Calculations with rVV10 in Quantum ESPRESSO are used to determine the pressure at which the volume per atom of SnO (Pmn2_1) comes to 18.618 Å³, within a tolerance of 0.100 Å³. The calculations, however, can only be carried out at 0, 1, 2 and 3 GPa, and at no other settings.

Starting at 0 GPa, we obtain 19.507 Å³.

The result up to this point is too high. It is known that pressure lowers the volume per atom, so the setting has to be shifted accordingly, and with 2 GPa the calculation gives 18.043 Å³.

If the last two results are joined by a straight line, the target falls at about 1.2 GPa. The closest setting on offer is 1 GPa, which gives 18.656 Å³.

This lies within the tolerance of the target, so the search ends here.